## Which strain along [001] under uniaxial stress gives KNaAl2Te4 (I422) the volume per atom we want?

The task is to find the strain along [001] under uniaxial stress at which KNaAl2Te4 (I422) has a volume per atom of 30.923 Å³, within 0.060 Å³. I use r2SCAN in the unnamed code for the calculations. Keep in mind that the calculations cover just -3, -1.5, 0, +1.5 and +3 %. Values in between were not computed.

The first calculation is at 0 %. It gives 31.166 Å³. The value so far is too high. Since stretching a crystal usually gives it more volume, I know which side to search on, and I try -3 % next. It gives 30.618 Å³. A straight line through the last two runs reaches the target at about -1.3 %. The nearest setting available is -1.5 %, and it gives 30.882 Å³. That meets the target: at -1.5 %, the result is 30.882 Å³, after three runs in total.